Among 8 crystals that contain hafnium, we look for one whose band gap comes to 2.581 eV, allowing 0.100 eV either way. We calculate the band gap with revPBE in SIESTA, one crystal at a time. Before these calculations, the crystal structures had been relaxed with PBEsol. The following table gives the mean atomic mass of each candidate. These values are known before the search begins.

```
candidate  structure  mean atomic mass (u)
Hf3TiN4        Pm-3m                    80
ZrHfNbN3        Imm2                    67
Sr2HfPbO6     P4/mmm                    66
Zr2HfO6       I4/mmm                    51
HfTi3O8           Cm                    38
HfN        NiAs type                    96
Hf3TiO8         Immm                    59
ZrHfC2          R-3m                    73
```

Let us use what is already known about crystals that contain hafnium. For these crystals, earlier results show that a higher mean atomic mass mostly comes with a smaller band gap, and this helps us decide which candidate to try.

We begin the search with HfTi3O8. The result is 2.860 eV. Since the value exceeds the target, the next candidate should have a higher mean atomic mass. The calculation for Zr2HfO6, whose mean atomic mass is 51 u, gives 3.432 eV. Against our expectation, Zr2HfO6 lands further from the target. This reminds us that the mean atomic mass is not the whole story. We carry on with the search. To bring the value down, a crystal with a higher mean atomic mass is needed. Hf3TiO8, with a mean atomic mass of 59 u, gives 2.619 eV. Hf3TiO8 meets the target with 2.619 eV. The search took three runs.